Calculations with PBE in Quantum ESPRESSO are carried out at several values of the share of Si replaced by Ge until the density of Si3N4 (Fd-3m) lies within 0.100 g/cm³ of 4.891 g/cm³. The settings open to calculation are restricted to 0, 33.3, 50, 83.3 and 100 %.

The first calculation, at 50 %, yields 5.283 g/cm³.

The value exceeds the target. As one run does not reveal the direction, 100 % is tried next, giving 6.332 g/cm³.

Linear estimation from the last two runs suggests 31 %. Taking the nearest available setting, 33.3 %, one obtains 4.879 g/cm³.

This falls within the tolerance of the target, so the search ends.